## Which of the crystals of four elements reaches a given mean nearest-neighbour distance

The question here is which of 8 crystals of four elements reaches a mean nearest-neighbour distance of 2.49 Å, within 0.03 Å. Candidates are calculated one after the other with PET-OMat-S+D3(BJ), using UPET 0.3.1. For every candidate, the mean atomic mass is already known. It is given in the following table.

\begin{tabular}{lrr}
\hline
candidate & structure & mean atomic mass (u) \\
\hline
AlGaIn2Sb4 & Fmm2 & 101.67 \\
Ba2InBiO6 & Fm-3m & 69.45 \\
Al2BAsP2 & I-4m2 & 33.61 \\
Li2TaVO6 & R3 & 34.18 \\
Y2ScInN4 & R3m & 49.20 \\
GaTlTeSe & R3m & 120.17 \\
H15C14SO & P-1 & 7.46 \\
K2VAgSe4 & Fddd & 69.11 \\
\hline
\end{tabular}

For crystals of four elements, the mean atomic mass and the mean nearest-neighbour distance have mostly risen together in earlier results. Those with a higher mean atomic mass tend to have a larger mean nearest-neighbour distance, and this guides the choice. For the first candidate, K2VAgSe4, the calculation gives 2.60 Å. To bring the result down, the search picks a crystal with a lower mean atomic mass: Li2TaVO6 (34.18 u). It gives 1.87 Å. That is below the target. The next candidate therefore has a higher mean atomic mass: Y2ScInN4, at 49.20 u, which gives 2.34 Å. This search did not find a matching crystal in three runs. Its results, read together with the search rule, place the wanted mean atomic mass between 49.20 u and 69.11 u. No untried candidate has a mean atomic mass within those bounds. The closest value obtained was 2.60 Å, for K2VAgSe4.